Among 10 crystals of three elements, one with a formation energy of -0.88 eV/atom is sought. The tolerance is 0.09 eV/atom. Candidates are calculated one after the other with r2SCAN+rVV10 in the unnamed plane-wave code.

Earlier calculations supply the mean nearest-neighbour distance. The table gives it for every candidate.

```
candidate  structure  mean nearest-neighbour distance (Å)
Pb2SeS          R-3m                                 3.00
ZnPbTe2       P6_3mc                                 2.75
HgZnTe2          R3m                                 2.68
Ti2NiW        P4/mmm                                 2.66
CrGa2S4        P-3m1                                 2.30
Co4SiGe        P-6m2                                 2.30
Nb6CoRh         Pm-3                                 2.61
TiSi3O8         P3m1                                 1.62
Ge3Sn5O8        Imm2                                 2.11
GaBO3           R-3c                                 1.50
```

Earlier results cover crystals of three elements. In them, a higher formation energy usually accompanies a larger mean nearest-neighbour distance. That trend guides which candidate comes next.

1. The search starts with Ti2NiW. The result is -0.19 eV/atom.
2. That is too high. The next candidate has a smaller mean nearest-neighbour distance. It is CrGa2S4, with a mean nearest-neighbour distance of 2.30 Å. It gives -0.89 eV/atom.

This crystal is the one sought. The search ends.